Which strain along [0001] under uniaxial stress gives Mg5ZnTe6 (P-31m) a uniaxial stress of −1.01 GPa? We accept any result within 0.20 GPa. To find out, we run HISS+SOC calculations in the unnamed code. Keep in mind that only a few settings are available. They are -2, -1, +1 and +2 %.

At +2 %, the first calculation yields 1.77 GPa.

The current value is too high. Here the physics helps, since more stretching needs more tensile stress. The next setting is therefore −1 %. It gives −0.90 GPa. That is what we wanted. The target of −1.01 GPa is reached within the tolerance, and the search ends after two runs.